## Screening ionisation energies of films with (11-20) faces that contain nitrogen

Goal: find, among 16 films with (11-20) faces that contain nitrogen, a crystal whose ionisation energy is 5.9 eV within 0.1 eV. Calculations use r2SCAN in VASP 6.6.1, one candidate at a time.

Earlier calculations already give the band gap of every candidate, listed below.

| candidate | crystal structure | film | band gap (eV) |
|---|---|---|---|
| Al2InPN2(11-20) | P3m1 | 3.5 Å | 2.343 |
| B2PN(11-20) | R3m | 8.6 Å | 0.586 |
| ScBN2(11-20) | P3m1 | 6.1 Å | 1.510 |
| GaAlN2(11-20) | R3m | 6.3 Å | 2.428 |
| GaBN2(11-20) | P3m1 | 4.3 Å | 1.875 |
| MgZn2N2(11-20) | P-3m1 | 6.6 Å | 0.991 |
| ZnMoN2(11-20) | P6_3/mmc | 4.3 Å | 0.278 |
| Al4PN3(11-20) | P3m1 | 4.9 Å | 1.871 |
| ScAl3N4(11-20) | P3m1 | 4.8 Å | 2.331 |
| Al2PN(11-20) | P3m1 | 6.9 Å | 1.989 |
| MgMoN2(11-20) | P6_3/mmc | 7.2 Å | 0.224 |
| Ga2In2AsN3(11-20) | R3m | 5.3 Å | 0.539 |
| SrZn2N2(11-20) | P-3m1 | 3.6 Å | 0.669 |
| KNO3(11-20) | R3m | 8.3 Å | 3.586 |
| ScGaN2(11-20) | P3m1 | 6.7 Å | 2.330 |
| Ga2AsN(11-20) | P3m1 | 5.4 Å | 0.836 |

Among films with (11-20) faces that contain nitrogen, a larger band gap has mostly gone with a higher ionisation energy in earlier results, so the choice is made with that in mind.

For Ga2AsN(11-20), the first candidate, the calculated ionisation energy is 5.3 eV. Since this falls short, a candidate with a larger band gap is chosen: ScBN2(11-20) (1.510 eV), which returns 2.8 eV. The result for ScBN2(11-20) moved away from the target, against the rule of thumb, so band gap is not all that counts. The search goes on. With the value too low, KNO3(11-20) comes next for its larger band gap of 3.586 eV, and it gives 6.4 eV. The result lies above the target, so the search moves to a smaller band gap. GaAlN2(11-20), at 2.428 eV, gives 5.9 eV. Found it. This crystal meets the tolerance after four runs.